Among 9 crystals that contain tantalum, we search for a formation energy of -2.46 eV/atom, with a tolerance of 0.08 eV/atom. The formation energy is calculated for one candidate after another, with PBE in CP2K. The following table lists the mean atomic mass of the candidates, which is already known.

| candidate | structure | mean atomic mass (u) |
|---|---|---|
| TaW | Imma | 182.39 |
| ZrTa2CdO8 | Cm | 57.79 |
| TaB2 | P6/mmm | 67.52 |
| TaNb3As3P | P1 | 89.43 |
| LiTaS2 | P6_3/mmc | 63.00 |
| Ta3Se8 | R-3 | 106.78 |
| Hf2TiTaSi4 | Pmm2 | 87.27 |
| Ti6TaNbSi8 | Pmm2 | 49.11 |
| Ta5VC2N4 | Cm | 86.31 |

For crystals that contain tantalum, earlier results show that the mean atomic mass and the formation energy mostly rise together. So a higher mean atomic mass points to a higher formation energy. I chose candidates with this in mind. Our first candidate is Hf2TiTaSi4, with a calculated formation energy of -0.41 eV/atom. That value is too high. We move to a lower mean atomic mass and take ZrTa2CdO8, whose mean atomic mass is 57.79 u. The result is -2.70 eV/atom. A straight line through the last two results puts the target at a mean atomic mass of about 60.88 u. Of the crystals left, LiTaS2 comes closest, at 63.00 u. It gives -1.10 eV/atom. The search ends here without a match. From the results so far and the search rule, the wanted crystal should have a mean atomic mass between 57.79 u and 63.00 u. None of the untried candidates has a mean atomic mass in this range. The closest result was that of ZrTa2CdO8, with -2.70 eV/atom.